Which of 12 crystals that contain hafnium has a formation energy of -1.8702 eV/atom, to within 0.1000 eV/atom? Candidates are calculated one after another with PBEsol in VASP.

For each candidate, the volume per atom is available from earlier work and appears in the table below.

```
candidate           volume per atom (Å³)
SrCaHfRuO6 (I-4)                    12.3
HfMn2 (P6_3/mmc)                    13.5
ZrHfSn2O6 (P4/mmm)                  13.9
ZrHf3O8 (Cm)                        13.9
ZrHfN (P-42_1m)                     15.4
Zr2HfTiSi4 (Pmm2)                   16.8
LuZrHf2 (Pmm2)                      22.9
ZrHfTi4N6 (C2)                      10.1
Sr2HfFeO6 (P4/mmm)                  12.2
HfTi3NbN5 (R3m)                     10.0
HfNb2N3 (C2/m)                      10.8
ZrHfCr2W2 (Imm2)                    16.2
```

Previous results for crystals that contain hafnium suggest that the formation energy is mostly higher when the volume per atom is larger, and the candidates are chosen accordingly. The first candidate is ZrHfCr2W2, whose formation energy comes out as -0.0914 eV/atom. That is too high, so the next candidate has a smaller volume per atom: HfNb2N3, at 10.8 Å³. It gives -1.4869 eV/atom. With the value too high, HfTi3NbN5 is chosen next for its smaller volume per atom of 10.0 Å³. The calculation returns -1.7998 eV/atom. This crystal therefore meets the target of -1.8702 eV/atom within the tolerance and is the one sought.